Which of 13 crystals that contain zinc has an effective electron mass of 0.403 mₑ, within 0.020 mₑ? We calculated the effective electron mass with LDA in GPAW, one candidate at a time. All structures were first relaxed with PBE. Earlier calculations provide the minimum direct gap for all candidates. The table lists them.

```json
[
  {"candidate": "BaZn4Pb7S12 (Pm)", "minimum direct gap (eV)": 1.43},
  {"candidate": "ZnIn2SiO6 (R-3)", "minimum direct gap (eV)": 1.53},
  {"candidate": "ZnS (P6_3mc)", "minimum direct gap (eV)": 1.81},
  {"candidate": "MgZnGe2O4 (Pm)", "minimum direct gap (eV)": 2.33},
  {"candidate": "Zn3Te2Se (Imm2)", "minimum direct gap (eV)": 0.70},
  {"candidate": "ZnCdSn2O6 (R3)", "minimum direct gap (eV)": 0.99},
  {"candidate": "Zn3SeS2 (P3m1)", "minimum direct gap (eV)": 1.18},
  {"candidate": "ZnSiN2 (R3m)", "minimum direct gap (eV)": 0.64},
  {"candidate": "ZnCd2Se2S (I-4m2)", "minimum direct gap (eV)": 0.50},
  {"candidate": "ZnBe3Se3S (R3m)", "minimum direct gap (eV)": 2.49},
  {"candidate": "ZnSnO3 (R32)", "minimum direct gap (eV)": 1.04},
  {"candidate": "ZnAl2Se4 (I-4)", "minimum direct gap (eV)": 1.92},
  {"candidate": "HfZnTl2S4 (C2/m)", "minimum direct gap (eV)": 1.24}
]
```

Earlier results for crystals that contain zinc show that those with a larger minimum direct gap mostly have a larger effective electron mass. We used this to guide the choice.

For BaZn4Pb7S12, the first candidate, the effective electron mass is 0.283 mₑ. The result falls short of the target. ZnS, with its larger minimum direct gap of 1.81 eV, gives 0.153 mₑ. The result for ZnS runs against the expected trend. So the minimum direct gap does not fully determine the outcome. To raise the result, we chose ZnBe3Se3S, whose minimum direct gap is larger (2.49 eV). This gives 0.416 mₑ. It is therefore the crystal we were looking for. The search took three runs.